This workflow looks for the biaxial strain in its plane that brings the mean nearest-neighbour distance of Sn3Se4S2 (single layer) to 2.693 Å, with a tolerance of 0.001 Å. The calculations use optB88-vdW in CP2K 2026.2. The set of settings for which runs can be carried out is fixed to -0.8, 0, +0.8 and +1.6 %.

Starting at +0.8 %, the calculation returns 2.702 Å.

The next setting follows from the fact that stretching a crystal usually moves its atoms apart. Since the value so far is too high, the run is made at 0 %, and the result is 2.693 Å. With this result inside the tolerance, the workflow stops, having used two runs in total.